We search 8 crystals that contain magnesium for a band gap of 1.112 eV, allowing 0.050 eV. The candidates are calculated one after another with PBEsol+D3(BJ), using VASP. All crystal structures had first been relaxed with PBEsol, and the calculations start from these.

Each candidate's mean atomic mass is already available, as the table shows.

```
candidate	structure	mean atomic mass (u)
Mg2Cd2TeSeS2	Cmm2	68
MgZnSe2	R3m	62
MgCdTeS	Pmm2	74
MgZn4O5	R3m	37
Mg3Zn2O5	Immm	28
MgGa2GeN4	I-4	37
MgCdSeS	Pmm2	62
MgGeN2	Pna2_1	31
```

The choice is guided by earlier results for crystals that contain magnesium, in which a higher mean atomic mass mostly comes with a smaller band gap. The first candidate is MgGa2GeN4, with a band gap of 1.955 eV. To bring the value down, we pick a crystal whose mean atomic mass is higher: MgZnSe2, at 62 u. The result is 1.567 eV. The value exceeds the target, which points to a crystal with a higher mean atomic mass. MgCdTeS has 74 u, and its calculation gives 1.080 eV. This is the crystal we were looking for, so the search ends here.